The question is which of 11 crystals of four elements has an elastic constant C12 of 36 GPa, within 4 GPa. I answer it by calculating the candidates one after another with PET-OMAD-S in UPET. I start from earlier calculations, which give the volume per atom for every candidate:

```
candidate    structure  volume per atom (Å³)
Sc2AlInN4         P3m1                13.506
RbTiCuN2         P-4m2                16.274
Ba2Hf2P3Cl3      P-6m2                23.676
HfNbCN          P4/mmm                11.252
Zn2InAgSe4       I-42m                24.712
Zr2HfC2N          P3m1                12.270
CuRh2N2Cl2         R3m                13.735
La2AgPtGe2       P-6m2                22.453
AlGa2Sb4As       P-4m2                29.893
Al3PtRhIr         P4mm                13.624
LiBe2SiGe       P4/nmm                13.893
```

Among crystals of four elements, earlier results show that a larger volume per atom mostly goes with a lower elastic constant C12. I let this guide which candidate to try.

I started with Zr2HfC2N. Its elastic constant C12 comes out as 120 GPa.

The value is above the target. I therefore chose Ba2Hf2P3Cl3, with its larger volume per atom of 23.676 Å³, and got 33 GPa.

This crystal is the one that matches the target of 36 GPa, so the search is complete.